The pressure at which HfTiSi4 (F222) reaches a given lattice parameter b

For HfTiSi4 (F222), the question is which pressure brings the lattice parameter b to 8.3524 Å, within 0.0080 Å. Runs with PBE in CP2K 2026.2 settle it. Calculations are available only at the following settings: 0, 2.5, 5 and 7.5 GPa.

A first calculation at 0 GPa yields 8.4656 Å. It helps here to recall that pressure usually shortens the lattice parameters. The value obtained so far is too high, so the next run uses 5 GPa, on the side this indicates, and yields 8.3491 Å. That is within the tolerance, and the search stops here.